## Search over biaxial strain in the (100) plane for a target band gap of CaTa2O6 (P4_2/mnm)

The band gap of CaTa2O6 (P4_2/mnm) was to be brought to 2.58 eV, within 0.01 eV, by choice of the biaxial strain in the (100) plane. The runs used PBE in VASP. No runs were possible between or beyond the listed settings, which were 0, +0.8, +1.6 and +2.4 %.

The search began at 0 %, which gave 2.61 eV. After the first run at an extreme setting gave a value that was too high, the search was limited to settings on one side. The result for +1.6 % was 2.56 eV. The last two runs, joined by a straight line, met the target near +0.96 %. The next run used +0.8 %, as near as was available, and gave 2.59 eV. This was within the tolerance, and the search ended after three runs.